For Ti2Ag (I4/mmm), we seek the biaxial strain in the (001) plane giving a Fermi velocity of 3.21 ×10⁵ m/s, with a tolerance of 0.03 ×10⁵ m/s, from PBEsol calculations carried out in VASP 6.6.1. Calculations are available only at -1, 0, +1 and +2 %.

The first run, at +2 %, gives 3.72 ×10⁵ m/s. At the extreme setting the first result was too high, which leaves settings on one side only. The next run, at 0 %, gave 3.36 ×10⁵ m/s. A straight line through the two most recent points meets the target near -0.8 %. The run at -1 %, the nearest possible setting, yields 3.19 ×10⁵ m/s. The search ends at -1 %, where the result, 3.19 ×10⁵ m/s, agrees with 3.21 ×10⁵ m/s within the tolerance.